For Co6WMo (P-6m2), the pressure is varied until the volume per atom comes to 11.247 Å³, within 0.020 Å³. The calculations use PET-OMat-S in UPET 0.3.1. No settings other than 0, 2.5, 5 and 10 GPa can be run.

The first run, at 0 GPa, gives 11.477 Å³. The current value is too high. Since pressure lowers the volume per atom, the next run uses 2.5 GPa, which gives 11.359 Å³. A linear estimate from the last two runs puts the target near 4.9 GPa. The next run is at 5 GPa, the closest setting available, and gives 11.252 Å³. This matches the target within tolerance. Three runs in total.